# Using the strain along [001] under uniaxial stress to reach a given density for AgPt3 (Cu3Au type)

For AgPt3 (Cu3Au type), which strain along [001] under uniaxial stress gives a density of 19.174 g/cm³, to within 0.004 g/cm³? Calculations with EAM, run in LAMMPS, will tell us. The set of available settings is limited to -4.5, -3, -1.5 and 0 %.

A first run at 0 % yields 19.104 g/cm³. At this stage the value is too low. We know that stretching a crystal usually lowers its density, so we move to −3 % and obtain 19.176 g/cm³. That is within the tolerance, so the search finishes after two runs. Interpolated between the runs, the value of exactly 19.174 g/cm³ lies at about −2.92 %.